**A crystal with the wanted electron affinity among films that contain tellurium**

Goal: among 9 films that contain tellurium, find one with an electron affinity of 4.09 eV (tolerance 0.08 eV). Each candidate is calculated separately in SIESTA at the WC level. The table below gives the band gap of the candidates as found in earlier calculations.

| candidate | crystal structure | film | band gap (eV) |
|---|---|---|---|
| ZnCdTeSe(11-20) | R3m | 4.4 Å | 2.33 |
| SrTe(110) | rock salt | 11.9 Å | 1.55 |
| Ge4SnTe4S(11-20) | R3m | 6.3 Å | 0.54 |
| BaPbTe2(110) | – | 10 Å, Pb at the surface | 0.83 |
| Zn2TeS(11-20) | R3m | 6.1 Å | 1.85 |
| PbTe(001) | rock salt | 16.1 Å | 0.85 |
| Cd3TeSe2(10-10) | – | 11 Å, Te at the surface | 0.80 |
| SnPbTeS(11-20) | R3m | 6.5 Å | 0.36 |
| BaTe(110) | – | 10 Å, Ba at the surface | 2.03 |

Among films that contain tellurium, a larger band gap mostly goes with a smaller electron affinity, according to earlier results. The choice follows this.

1. First candidate: SrTe(110), with an electron affinity of 2.15 eV.
2. The result lies below the target. The next candidate therefore has a smaller band gap: SnPbTeS(11-20), at 0.36 eV, which gives 4.05 eV.

Close enough to 4.09 eV, so this crystal is the answer. Stopped after two runs.